The goal is a density of 5.03 g/cm³ for CaZnO2 (Pmmn), within 0.02 g/cm³. We change the biaxial strain in the (001) plane and calculate the density with PET-OMAD-S, using UPET 0.3.1. You can run the calculation at -2.4, -1.2, 0, +1.2 and +2.4 %, but at no other setting.

The first run is at -2.4 %. It gives 5.12 g/cm³.

The value so far is too high. Since stretching a crystal usually lowers its density, we move to -1.2 %. It gives 5.04 g/cm³. We are close enough to 5.03 g/cm³ now, so we stop. In total we made two runs.